For Zn3CdO4 (Amm2), which share of Zn replaced by Mg brings the Debye temperature to 326 K? We accept a result within 5 K. Calculations are done with MACE-MPA-0, using MACE. The setting is limited to a fixed set. It can take 0, 33.3, 66.7 and 100 %, and nothing in between.

Starting at 100 % gives 401 K. The first run used the setting at one end of the range, and its value came out too high. Only settings on one side remain, so 66.7 % is next. It gives 352 K. Not far enough yet. The next run goes on to 0 %. It gives 308 K. From the last two runs, a linear estimate gives about 27 %. The closest setting we can use is 33.3 %. This gives 325 K. The result lies within the tolerance, so the search is over.

For reference, the full list of runs follows. They are in the order they were done.

<table>
<tr><th>share replaced (%)</th><th>elastic Debye temperature (K)</th></tr>
<tr><td>100</td><td>401</td></tr>
<tr><td>66.7</td><td>352</td></tr>
<tr><td>0</td><td>308</td></tr>
<tr><td>33.3</td><td>325</td></tr>
</table>